Here's the question. At what biaxial strain in the (110) plane does the minimum direct gap of BaS3 (P-42_1m) reach 1.354 eV, within 0.008 eV? We answer it with PBE calculations in CP2K. The structures weren't relaxed with the same method. That was done beforehand with PBEsol. Runs are possible at -3, -2, -1 and 0 %. That's the full list.

The first run is at 0 %, and it gives 1.398 eV.

The first run used the extreme setting. Its value came out too high. That leaves one direction. We try −2 % and get 1.297 eV.

A linear estimate from the last two runs says about −0.9 %. Closest available is −1 %. It gives 1.355 eV.

Close enough to 1.354 eV. We can stop.